Among 13 crystals of space group P3m1, I look for one whose estimated Vickers hardness is 4.5 GPa within 0.4 GPa. Each candidate gets its own PET-MAD-S 1.6 calculation in UPET. From earlier calculations I already have the volume per atom for every candidate:

| candidate | volume per atom (Å³) |
|---|---|
| Ga5InP6 | 21.112 |
| GaInB2Sb2P2 | 20.432 |
| Al4Sb2AsP | 25.481 |
| Ga2InSb3 | 30.950 |
| Al2GaAs2N | 18.454 |
| GaIn2As3 | 26.590 |
| GaB2P3 | 14.252 |
| Ga3P2N | 17.152 |
| AlInSbP | 27.196 |
| GaIn2N3 | 14.177 |
| AlGaInSb3 | 31.100 |
| B3AsPN | 10.456 |
| Ga4SbAs2P | 23.605 |

Earlier results for crystals of space group P3m1 show that those with a larger volume per atom mostly have a smaller value of estimated Vickers hardness. I use this to choose the next candidate.

1. I start with GaB2P3, which gives 14.7 GPa.
2. That is too high, so I take a crystal with a larger volume per atom next: Ga2InSb3, whose volume per atom is 30.950 Å³. It gives 3.8 GPa.
3. Since this falls short, the next candidate should have a smaller volume per atom. I choose AlInSbP, at 27.196 Å³, and get 4.2 GPa.

With this crystal the search is complete after three runs.